Finding a crystal with the wanted effective electron mass among crystals that contain tellurium

Goal: find which of 14 crystals that contain tellurium comes to an effective electron mass of 0.9 mₑ, within 0.1 mₑ. I ran rVV10 in the unnamed plane-wave code, one candidate after another. For each candidate, the band gap from earlier calculations is as follows.

```
candidate,structure,band gap (eV)
Ge4PbTe4S,R3m,0.7
SiTeS,Ima2,0.6
TeH4CN2,P2_12_12,1.8
Al4Si4Te3S,Pm,0.9
TeH4CN2,Pnma,2.3
W4Te7Se,Pm,0.7
Ge2Sn2TeS5,P2_1,1.1
GeBiSbTe4,R-3m,0.4
ScSiTe3,P-31m,0.5
TeSe5,C2,0.4
Sc4Te5Se,Cm,0.4
AsTeI,P3m1,0.9
Mo4Te3S5,Cm,0.5
Ga4Te2SeS,Cm,0.3
```

In earlier results for crystals that contain tellurium, the effective electron mass is mostly larger when the band gap is larger. This trend guides the choice.

For Al4Si4Te3S, the first one I calculated, the effective electron mass is 0.5 mₑ. That is too low, so next is a crystal with a larger band gap: Ge2Sn2TeS5, with 1.1 eV. It gives 0.9 mₑ. This crystal is the match, and the search is finished after two runs.